Among 8 crystals of space group Amm2, I searched for one with a formation energy within 0.080 eV/atom of -0.396 eV/atom, calculating the candidates one at a time with MS2 in VASP 6.6.1.

Below, each candidate is listed with its known mean atomic mass.

```
candidate    mean atomic mass (u)
TiSnO3                         43
Mg3CdSeS3                      45
PbTiO3                         61
TiGeO3                         34
Mg2CdHgSeS3                    67
TaW2MoN4                       88
Al2Ga2AsP3                     45
CdHg3SeS3                     111
```

For crystals of space group Amm2, earlier results indicate that a higher mean atomic mass mostly goes with a higher formation energy, and I chose the candidates with this in mind. The first candidate is Al2Ga2AsP3, and its formation energy comes out as -0.558 eV/atom. Too low, so I looked for a higher mean atomic mass and took PbTiO3 (61 u). The result is -2.458 eV/atom. The rule of thumb failed for PbTiO3, whose result moved away from the target. The mean atomic mass is not the only factor, so I went on with the search. Since the result is too low, the next candidate has a higher mean atomic mass. I chose TaW2MoN4 (88 u), which gives -0.450 eV/atom. I therefore take this crystal as the answer to the search, after three runs in total.